Which of these 12 crystals of four elements comes to a formation energy of -1.92 eV/atom within 0.08 eV/atom? Candidates are taken one at a time, with PBE calculations in CP2K.

The table below gives the volume per atom of every candidate, taken from earlier calculations.

```
candidate,structure,volume per atom (Å³)
ZrTiPdSi3,Amm2,16.2
Si2GePbO8,P3,18.8
ZrTiPb2O6,I4/m,13.6
Ga3In3Sb5N,Cm,29.4
AlIn2AsP2,I-4m2,25.5
In3CuAg2Sn2,Pm,23.8
Li4PdPtF12,R-3m,14.6
RbZn2AsS,I-4m2,28.1
LaReBiSb,I4/mmm,26.5
Hf2Nb2WN5,Immm,11.0
NiAgSe2S2,P2/m,19.4
Ti3Mo3C2N4,P3m1,10.2
```

As a guide: in earlier results for crystals of four elements, a larger volume per atom usually came with a higher formation energy.

First up is AlIn2AsP2, which gives -0.35 eV/atom.

As the result is above the target, the next candidate should have a smaller volume per atom. ZrTiPb2O6, at 13.6 Å³, comes out at -2.38 eV/atom.

Linear estimate from the last two results: a volume per atom of about 16.3 Å³. The closest remaining candidate is ZrTiPdSi3, at 16.2 Å³, which gives -0.53 eV/atom.

The last two results, joined by a straight line, point to a volume per atom of about 14.2 Å³. Running Li4PdPtF12 (14.6 Å³), the nearest remaining, gives -1.91 eV/atom.

That matches the target of -1.92 eV/atom. Search closed after four runs.